**Finding a crystal with a wanted estimated Vickers hardness among crystals of space group P-4m2**

We searched 9 crystals of space group P-4m2 for an estimated Vickers hardness of 7.88 GPa within 0.20 GPa, calculating one candidate at a time with PBEsol in CP2K.

The bulk modulus of each candidate is known from earlier calculations and listed below.

\begin{tabular}{lr}
\hline
candidate & bulk modulus (GPa) \\
\hline
In2SbAs & 46.8 \\
Si7Sn & 81.8 \\
In2AsP & 59.6 \\
SiSn3 & 44.3 \\
In2AsN & 80.6 \\
SiGe3 & 70.2 \\
Al2SbAs & 58.1 \\
SiC3 & 282.3 \\
Si7Ge & 88.4 \\
\hline
\end{tabular}

Among crystals of space group P-4m2, a higher bulk modulus has mostly gone with a higher estimated Vickers hardness in earlier results. The choice follows this.

We start with SiGe3, which gives 7.63 GPa. Below the target, hence In2AsN next, whose bulk modulus of 80.6 GPa is higher. Result: 3.77 GPa. With In2AsN, the value went the wrong way, which shows that the bulk modulus is not the only factor. We go on. Since the value is too low, we pick Si7Sn with its higher bulk modulus (81.8 GPa) and obtain 7.93 GPa. That matches 7.88 GPa within tolerance, and this crystal is the one looked for, found after three runs.